The aim of this numerical experiment is to find the pressure at which the lattice parameter a of TiNbO4 (P-4m2) reaches 3.484 Å, within 0.001 Å, using PET-OMat-S calculations in UPET. Within the present set of calculations, the setting can take only the values 0, 1.5, 3 and 6 GPa, and values in between are not accessible.

At 6 GPa, the starting point of the search, the result is 3.472 Å. As the current result is too low and pressure usually shortens the lattice parameters, the search continues on the side this indicates, with 1.5 GPa. That run gives 3.490 Å. The linear estimate from the last two runs places the target at roughly 3.0 GPa, so the next run is made at 3 GPa, the nearest setting available. It gives 3.484 Å. With this value inside the tolerance, the search is complete after three runs.